## Determination of the biaxial strain in its plane that gives Sb2Te2Se (single layer) a specified minimum direct gap

This memo describes a search for the biaxial strain in its plane at which Sb2Te2Se (single layer) has a minimum direct gap of 0.904 eV, with a tolerance of 0.010 eV. The calculations use PBE+D3(BJ) in GPAW 26.7.0. The calculations were performed on structures that had been relaxed beforehand with PBEsol. Only the following settings can be evaluated: 0, +1, +2 and +4 %.

At 0 %, the initial run gives 1.008 eV.

The first run used the setting at one end of the available range, and its result was too high. Only settings on one side therefore remain, and the next run uses +2 %. It gives 0.910 eV.

The result is close enough to the target, and the search stops after two runs.